Calculations with r2SCAN in VASP 6.6.1 are used to search 14 germanium-doped crystals for one with a substitution energy of 1.5 eV, within 0.1 eV. Only one candidate is calculated at a time. Earlier calculations give the distance to the site's neighbours of the candidates, which is tabulated below.

```
candidate    crystal structure                             defect  mean distance to neighbours (Å)
AlBN2                     P3m1         Ge-doped, cell of 36 atoms                            1.843
AlPd                 CsCl type         Ge-doped, cell of 32 atoms                            2.661
Li2GaAu                  F-43m         Ge-doped, cell of 32 atoms                            2.666
Al2BAs3                   P3m1         Ge-doped, cell of 36 atoms                            2.613
AlInP2                   I-42d         Ge-doped, cell of 32 atoms                            2.468
YAl2               cubic Laves         Ge-doped, cell of 24 atoms                            2.813
Al6AsP5                     Cm         Ge-doped, cell of 36 atoms                            2.444
Ir                         fcc         Ge-doped, cell of 27 atoms                            2.716
PdSbS                    P2_13         Ge-doped, cell of 24 atoms                            2.500
Al2Ga3As2P3                 Cm         Ge-doped, cell of 30 atoms                            2.446
NbSiAs                  P4/nmm         Ge-doped, cell of 24 atoms                            2.600
ScAl2GaO6                   R3         Ge-doped, cell of 40 atoms                            2.084
Al4Sb2AsP                  R3m         Ge-doped, cell of 32 atoms                            2.558
P                            –  Ge-doped, sheet, cell of 32 atoms                            2.321
```

The selection is guided by earlier results for germanium-doped crystals, in which a larger distance to the site's neighbours mostly accompanies a lower substitution energy. For Ge-doped Al6AsP5, taken first, the substitution energy comes out as 2.7 eV. A value above the target calls for a crystal with a larger distance to the site's neighbours. The choice falls on Ge-doped Al2BAs3 (2.613 Å), which yields -1.0 eV. A straight line through the last two results puts the target at a distance to the site's neighbours of about 2.499 Å. Of the remaining candidates, Ge-doped PdSbS comes nearest (2.500 Å), and it gives 0.1 eV. As the result is too low, Ge-doped Al2Ga3As2P3 is taken next, its distance to the site's neighbours of 2.446 Å being smaller. The calculation gives 2.4 eV. The value lies above the target. A candidate with a larger distance to the site's neighbours is therefore needed, and Ge-doped AlInP2, with 2.468 Å, is calculated, giving 1.5 eV. The search is concluded here, as this crystal gives the required value.